### The transverse speed of sound across crystals of three elements and the search for a target value

Which of 14 crystals of three elements has a transverse speed of sound of 2.6 km/s, within 0.1 km/s? The transverse speed of sound is calculated for one candidate at a time with PBEsol in SIESTA 5.4.2.

The mean atomic mass of each candidate is already known and is listed below.

| candidate | mean atomic mass (u) |
|---|---|
| Zn3PbS4 (Pm-3m) | 66 |
| TaVW2 (Pmmm) | 150 |
| BaWO3 (cubic perovskite) | 74 |
| Mg3CdO4 (Pm-3m) | 31 |
| TiTaRu2 (P4/mmm) | 108 |
| Ge2SeS (P4/mmm) | 64 |
| KZnF3 (cubic perovskite) | 32 |
| HfPbO3 (cubic perovskite) | 87 |
| In5Sb3As2 (I-4m2) | 109 |
| ZnCuS4 (P2_1/c) | 43 |
| KSnSb (P6_3mc) | 93 |
| Hg4SeS3 (P3m1) | 122 |
| NaAlO2 (R-3m) | 20 |
| Cu3IO (Pm-3m) | 67 |

For crystals of three elements, earlier results indicate that the transverse speed of sound is mostly lower when the mean atomic mass is higher. The search makes use of this.

The search begins with Cu3IO. Its transverse speed of sound is 1.1 km/s. With the result below the target, we continue with Mg3CdO4, whose mean atomic mass is lower at 31 u. It gives 4.5 km/s. From the last two results, a linear estimate suggests a mean atomic mass of about 51 u. We therefore calculate ZnCuS4, whose mean atomic mass of 43 u is the closest left, and obtain 3.2 km/s. A linear estimate from the last two results places the target near a mean atomic mass of 49 u. The closest remaining candidate is Ge2SeS (64 u), which yields 3.0 km/s. The value exceeds the target, so we turn to a higher mean atomic mass and calculate Zn3PbS4 (66 u), which yields 2.7 km/s. The search thus ends with this crystal, which meets the target within the tolerance.